This section reports on a search for the biaxial strain in the (0001) plane at which InSb (wurtzite) attains a density of 5.755 g/cm³, with a tolerance of 0.020 g/cm³. All runs use r2SCAN in VASP. Calculations can be carried out only at the following settings: -2, -1, 0, +1 and +2 %.

The initial run was made at +2 % and produced 5.406 g/cm³.

Because stretching a crystal usually lowers its density, a value that is too low indicates which side of the range to pursue. The run at +1 % was chosen on that basis and yields 5.485 g/cm³.

On a straight-line estimate through the last two results, the target lies at about -2.4 %. The next run was therefore made at -2 %, the nearest possible setting, and gave 5.749 g/cm³.

The result is within the tolerance, so no further runs are required.